At which pressure does the volume per atom of Na3SbSe4 (I-43m) come to 21.387 Å³, within 0.200 Å³? We determine this with PBEsol in VASP 6.6.1. Calculations are possible at 0, 1.5, 3, 4.5 and 6 GPa and at no intermediate or further settings.

We start at 1.5 GPa and obtain 23.894 Å³.

The value so far is too high. Since pressure lowers the volume per atom, the next run moves to 3 GPa, which gives 22.840 Å³.

Drawing a straight line through the last two results, we expect the target at about 5.1 GPa. The nearest setting, 4.5 GPa, yields 22.012 Å³.

The last two runs, joined by a straight line, point to about 5.6 GPa. At 6 GPa, the nearest available setting, the result is 21.336 Å³.

This is close enough to the target of 21.387 Å³, which ends the search after four runs.